### Which of the crystals that contain iron reaches a target density

We search among 11 crystals that contain iron for one with a density of 9.8 g/cm³ within 0.3 g/cm³, computing one candidate at a time with r2SCAN in VASP. The mean atomic mass is already known for every candidate. The table lists it:

| candidate | structure | mean atomic mass (u) |
|---|---|---|
| Sr2FeWO6 | Fm-3m | 51 |
| TaFeBi | half-Heusler | 149 |
| FePt3 | Cu3Au type | 160 |
| NaFeO2 | R-3m | 28 |
| Fe2MoB4 | Immm | 36 |
| Fe3NiB2 | Cmcm | 41 |
| Fe2Ni | Cmme | 57 |
| Fe3As | Pm-3n | 61 |
| SrLuFe2O5 | P4/mmm | 50 |
| V2Fe2BiSb | P-4m2 | 91 |
| FeN | zinc blende | 35 |

The choice follows a trend seen in earlier results for crystals that contain iron. Those with a higher mean atomic mass mostly also have a higher density.

1. Candidate one is Fe2MoB4, which yields 7.2 g/cm³.
2. This is too low, so we take a crystal with a higher mean atomic mass next: Fe3As, whose mean atomic mass is 61 u. It gives 8.1 g/cm³.
3. Too low. Next comes V2Fe2BiSb, with a higher mean atomic mass of 91 u. We obtain 9.2 g/cm³.
4. Since the result is too low, we go to a higher mean atomic mass: TaFeBi, at 149 u, gives 13.4 g/cm³.

After four runs, we stop the search. Judging from the results and the rule that guides the search, the wanted crystal has a mean atomic mass between 91 u and 149 u. No remaining candidate has a mean atomic mass in this interval. Of the computed crystals, V2Fe2BiSb comes closest, with 9.2 g/cm³.